## Search among films that contain gallium for a crystal with a given ionisation energy

Which of 13 films that contain gallium has an ionisation energy of 5.35 eV, within 0.04 eV? I calculate the ionisation energy candidate by candidate with PBE in VASP. For each candidate the mean nearest-neighbour distance is available from earlier calculations and is listed here.

| candidate | crystal structure | film | mean nearest-neighbour distance (Å) |
|---|---|---|---|
| Al2Ga3As5(11-20) | R3m | 8.1 Å | 2.47 |
| GaIn2As3(11-20) | P3m1 | 8.6 Å | 2.57 |
| Ga4As3P(010) | Cm | 6.0 Å | 2.43 |
| AlGaInAs3(010) | Cm | 6.2 Å | 2.51 |
| Al4GaP5(11-20) | R3m | 3.9 Å | 2.30 |
| AlGaSbAs(010) | Cm | 4.2 Å | 2.48 |
| Al3GaSb4(11-20) | R3m | 6.6 Å | 2.69 |
| AlGa2SbP2(11-20) | P3m1 | 8.1 Å | 2.42 |
| AlGa3AsP3(010) | Cm | 7.9 Å | 2.37 |
| AlGa2N3(010) | Imm2 | 19.1 Å | 1.91 |
| Al2GaSb2As(11-20) | P3m1 | 4.3 Å | 2.54 |
| Al2GaInN4(11-20) | P3m1 | 6.5 Å | 1.89 |
| Ga6AsP5(100) | C2 | 5.9 Å | 2.37 |

Earlier results for films that contain gallium show that those with a larger mean nearest-neighbour distance mostly have a lower ionisation energy. I use this to guide the choice of the next candidate. I begin with AlGa2N3(010) and obtain an ionisation energy of 5.85 eV. With the result above the target, I go to a larger mean nearest-neighbour distance and calculate AlGa3AsP3(010) (2.37 Å). It gives 5.37 eV. With this crystal the target is met, and I end the search after two runs.